### Crystals that contain calcium: a search by minimum direct gap

The question is which of 16 crystals that contain calcium has a minimum direct gap of 0.9 eV, to within 0.1 eV. To answer it, we calculate the minimum direct gap candidate by candidate, using PBEsol in SIESTA.

Earlier calculations give us the formation energy of every candidate, listed here:

```
candidate                  formation energy (eV/atom)
CaBe3O4 (P-62c)                                −2.867
Ca3In2As4 (Pnnm)                               −0.870
CaSiAs2 (I-42d)                                −0.598
Cs4CaPb3Br12 (Im-3m)                           −1.733
CaZr2PbS6 (Pmm2)                               −1.481
Ca6GeO8 (Fm-3m)                                −2.893
CsCaH3 (cubic perovskite)                      −0.572
CaAg2S2 (P-3m1)                                −0.965
CaLiAs (P-6m2)                                 −0.957
CaZnCdO3 (P3m1)                                −1.818
CaF2 (fluorite)                                −4.144
Ca2ZrSnS6 (P2_1/c)                             −1.500
Ca2PbO4 (I4/mmm)                               −2.062
Ca2HfO4 (I4/mmm)                               −3.403
Ca2Li2SbAs (P4mm)                              −0.719
Ca2TaAlO6 (P4/mmm)                             −3.178
```

We can use a trend seen in earlier results for crystals that contain calcium. Those with a higher formation energy mostly have a smaller minimum direct gap, which tells us where to look.

We start with Ca2HfO4. Its minimum direct gap comes out as 3.7 eV. Too high. So we look for a higher formation energy and choose Cs4CaPb3Br12, at −1.733 eV/atom. Its result is 2.3 eV. To bring the value down, we go to a crystal with a higher formation energy: Ca3In2As4, at −0.870 eV/atom. This gives 0.2 eV. A straight line through the last two results puts the target at a formation energy of about −1.158 eV/atom. Of the crystals left, CaAg2S2 comes nearest, with −0.965 eV/atom, and it gives 0.9 eV. This crystal matches the target of 0.9 eV, so we are done after four runs.